Calculations with PBEsol in Quantum ESPRESSO are used to find which of 12 films that contain iodine has a band gap of 3.051 eV to within 0.100 eV, treating one candidate at a time.

For each candidate, the mean nearest-neighbour distance has already been calculated. The values are as follows.

| candidate | crystal structure | film | mean nearest-neighbour distance (Å) |
|---|---|---|---|
| Rb2ICl(110) | P4/mmm | 14.6 Å | 3.4346 |
| PtI2(010) | P2_1/c | 12.8 Å | 2.5766 |
| Cd2PI(11-20) | R3m | 6.5 Å | 2.5435 |
| Cu5I2Cl3(110) | – | 9 Å, I at the surface | 2.3081 |
| Sr2IN(11-20) | R-3m | 4.0 Å | 2.6145 |
| CsI(001) | rock salt | 11.5 Å | 3.7888 |
| BaSrI2F2(11-20) | R-3m | 8.5 Å | 2.8205 |
| Ca2IN(11-20) | R-3m | 5.6 Å | 2.5211 |
| TlI(001) | – | 8 Å, Tl at the surface | 3.1322 |
| CaHgI2F2(11-20) | R-3m | 3.9 Å | 2.3888 |
| Cs2KI3(001) | – | 10 Å, Cs at the surface | 3.5025 |
| Rb2KI3(001) | – | 10 Å, Rb at the surface | 3.4960 |

Among films that contain iodine, earlier results indicate that a larger mean nearest-neighbour distance mostly goes with a larger band gap. The search uses this as a guide. The first crystal taken up is Ca2IN(11-20), and its band gap is found to be 0.645 eV. To bring the result up, a candidate with a larger mean nearest-neighbour distance is needed. The next calculation is for Rb2ICl(110), with a mean nearest-neighbour distance of 3.4346 Å, and gives 3.498 eV. Joining the last two results by a straight line places the target near a mean nearest-neighbour distance of 3.2915 Å. Among the candidates left, TlI(001) (3.1322 Å) is the closest, and its calculation yields 2.992 eV. This lies within the tolerance, and the crystal is accordingly the one being looked for.